A crystal of the required elastic constant C33 among crystals with the wurtzite structure

We searched among 9 crystals with the wurtzite structure for one with an elastic constant C33 of 50 GPa, within 10 GPa, calculating the elastic constant C33 of one candidate at a time with MACE-MPA-0 in MACE.

Each candidate's mean nearest-neighbour distance had been calculated earlier. The values were as follows.

```
candidate  mean nearest-neighbour distance (Å)
InSb                                      2.86
BP                                        1.97
GeSn                                      2.65
MgS                                       2.47
InBi                                      2.94
ZnSe                                      2.49
MgO                                       1.99
BAs                                       2.09
SiGe                                      2.42
```

For crystals with the wurtzite structure, earlier results indicated that a larger mean nearest-neighbour distance mostly went with a lower elastic constant C33. We used this to choose among the candidates.

The search started with BP. Its elastic constant C33 was 355 GPa. Since the last result was too high, a candidate with a larger mean nearest-neighbour distance was taken. For InSb (2.86 Å), 75 GPa was obtained. From the last two results, a linear estimate gave a mean nearest-neighbour distance of about 2.94 Å. Of those not yet calculated, InBi was nearest at 2.94 Å. It gave 53 GPa. This crystal met the target within the tolerance, and the search ended after three runs.